Determination of the biaxial strain in the (0001) plane at which Li2AgHF2 (P-3m1) attains a specified mean nearest-neighbour distance

This record addresses the following question: at which biaxial strain in the (0001) plane does the mean nearest-neighbour distance of Li2AgHF2 (P-3m1) reach 2.0873 Å, within 0.0030 Å? The answer is determined by calculations with PBEsol in VASP 6.6.1. Results exist for the settings -3, -1.5, 0, +1.5 and +3 % only. Intermediate settings were not computed.

The search begins at 0 %, where the result is 2.0812 Å. As stretching a crystal usually moves its atoms apart, and the value obtained so far was too low, the search continued with +1.5 %. The result was 2.0957 Å. The search ends without a match. Settings 0 % and +1.5 % are neighbours, and their results bracket 2.0873 Å, yet both fall outside the tolerance. Linear interpolation places the target at roughly +0.6 %. The nearest result is that of 0 %, namely 2.0812 Å.